Matching a wanted elastic constant C12 among crystals of space group R3m

Which of 10 crystals of space group R3m has an elastic constant C12 of 26.42 GPa, within 1.00 GPa? To answer this, the candidates are calculated one at a time with PBE+D3(BJ) in VASP. The table below lists the volume per atom of each candidate. These values come from earlier calculations.

| candidate | volume per atom (Å³) |
|---|---|
| In2PBr | 32.167 |
| Sc2TeSe2 | 24.664 |
| Zr2BrN2Cl | 17.867 |
| SnSeS | 22.581 |
| Bi2Sb2Te3S3 | 28.290 |
| GaBP2 | 15.596 |
| ScSbSe3 | 24.698 |
| InTe | 35.174 |
| MoTeS | 20.135 |
| BiAsTeSe2 | 26.635 |

The choice is guided by earlier results. For crystals of space group R3m, those with a larger volume per atom mostly show a lower elastic constant C12.

First, In2PBr is calculated. The result is 21.79 GPa. This lies below the target. A crystal with a smaller volume per atom is tried next: Bi2Sb2Te3S3, at 28.290 Å³. The result is 23.67 GPa. By a linear estimate, the target needs a volume per atom of about 22.619 Å³. Among the remaining crystals, SnSeS is closest (22.581 Å³). It gives 43.55 GPa. A straight line through the last two results puts the target at a volume per atom of about 27.500 Å³. Of the candidates left, BiAsTeSe2 comes nearest, at 26.635 Å³. It gives 26.63 GPa. This is the crystal that was looked for. The search ends here.